We look for an effective electron mass of 0.566 mₑ, within 0.040 mₑ, among 12 crystals that contain antimony. Each candidate is calculated in turn with PBEsol in GPAW 26.7.0. Before these calculations, the structures had been relaxed with PBE.

For each candidate, the band gap is already available from earlier work. The table lists them.

| candidate | structure | band gap (eV) |
|---|---|---|
| Ca2Li2SbAs | P4mm | 0.800 |
| AlGa2SbAs2 | Cm | 0.323 |
| Sb2AsPO8 | C2 | 3.235 |
| Al3Ga2Sb2As3 | Cm | 0.412 |
| Al5GaSb6 | P3m1 | 0.551 |
| Sc2BiSbTe4Se2 | Pm | 0.367 |
| Ti2AgSbO6 | R3 | 2.131 |
| Al3SbAs2O12 | C2 | 3.108 |
| Ru2Sb2TeS | P2_1 | 0.709 |
| K2BiSbO6 | R3 | 1.545 |
| Al5Sb2As2P | Imm2 | 0.551 |
| KNaNbSbO6 | F-43m | 2.233 |

Earlier results for crystals that contain antimony show that those with a larger band gap mostly have a larger effective electron mass. This guides the choice of the next candidate.

For Al3Ga2Sb2As3, the first candidate, the result is 0.047 mₑ. Too low, so a larger band gap is wanted next. Ti2AgSbO6, with 2.131 eV, gives 1.258 mₑ. The linear estimate from the last two results is a band gap of about 1.149 eV. The closest remaining candidate is Ca2Li2SbAs (0.800 eV). It gives 0.578 mₑ. That matches the target 0.566 mₑ within the tolerance, and the search ends after three runs.